Finding the pressure that gives MgO (P6_3/mmc) the required mean nearest-neighbour distance

We want the pressure at which MgO (P6_3/mmc) has a mean nearest-neighbour distance of 1.9982 Å, to within 0.0030 Å. The runs below use PBEsol in the unnamed code. Only the settings 0, 4, 8, 12 and 16 GPa can be used here, so any value in between has to be judged from these runs.

Starting at 12 GPa, we obtain 1.9630 Å.

The current value is too low, and pressure usually brings the atoms closer together. This points to 4 GPa as the next setting. The run gives 1.9969 Å.

That result is close enough to the target, and the search ends.